The strain along the line at right angles to a shortest lattice vector under uniaxial stress is sought at which MoTe2 (single layer) has a band gap of 1.16 eV (tolerance 0.01 eV). Runs are done with r2SCAN in GPAW. The search is confined to -1.6, -0.8, 0, +0.8 and +1.6 %, since runs are possible at these settings only.

The first run, at 0 %, gives 1.13 eV. The value falls short of the target. To establish which way to go, a run at +0.8 % follows. It gives 1.10 eV. A straight line through the last two runs reaches the target at about -0.80 %. The nearest available setting, -0.8 %, gives 1.15 eV. This is within tolerance of the target, and the search ends.